**Finding the biaxial strain in the (11-20) plane that gives Ge3Bi2O9 (P6_3/m) a set volume per atom**

The volume per atom of Ge3Bi2O9 (P6_3/m) depends on the biaxial strain in the (11-20) plane. We look for the setting that gives 14.025 Å³, within 0.040 Å³. Each run uses r2SCAN+D3(BJ) in VASP. The runs exist for -3.6, -2.4, -1.2 and 0 %, and for no other settings.

We start at 0 %. The result is 14.748 Å³. Here stretching a crystal usually gives it more volume. Our result is too high, so -2.4 % is the sensible next step. It yields 14.238 Å³. Fit a straight line to the last two points. It predicts the target at about -3.4 %. At -3.6 %, the nearest setting, we obtain 14.003 Å³. That is close enough to 14.025 Å³, and we stop here after three runs.